Using PET-MAD-S 1.6 in UPET, we calculate the lattice thermal conductivity at 300 K of 12 crystals of space group P-43m one at a time until we find one that reaches 32.98 W/(m K) within 4.00 W/(m K).

For each candidate the mean atomic mass is already known, as the following table shows.

```json
[
  {"candidate": "Ga3AlAs4", "mean atomic mass (u)": 67},
  {"candidate": "B4AsN3", "mean atomic mass (u)": 20},
  {"candidate": "Ga4BiAs3", "mean atomic mass (u)": 89},
  {"candidate": "Ga4SbP3", "mean atomic mass (u)": 62},
  {"candidate": "AlB3N4", "mean atomic mass (u)": 14},
  {"candidate": "Zn4TeS3", "mean atomic mass (u)": 61},
  {"candidate": "Zn4Te3S", "mean atomic mass (u)": 85},
  {"candidate": "GaB3P4", "mean atomic mass (u)": 28},
  {"candidate": "Ga4BiP3", "mean atomic mass (u)": 73},
  {"candidate": "AlGa3P4", "mean atomic mass (u)": 45},
  {"candidate": "MgCd3Se4", "mean atomic mass (u)": 85},
  {"candidate": "MgZn3S4", "mean atomic mass (u)": 44}
]
```

For crystals of space group P-43m, earlier results suggest that the mean atomic mass and the lattice thermal conductivity at 300 K tend to move in opposite directions: a higher mean atomic mass mostly comes with a lower lattice thermal conductivity at 300 K. This helps us choose among the candidates.

The first candidate is MgCd3Se4, and the calculation gives a lattice thermal conductivity at 300 K of 5.88 W/(m K). Since the value is too low, the search turns to a lower mean atomic mass, choosing Ga3AlAs4 (67 u). It gives 32.06 W/(m K). That falls within the tolerance, so the search ends here with this crystal after two runs.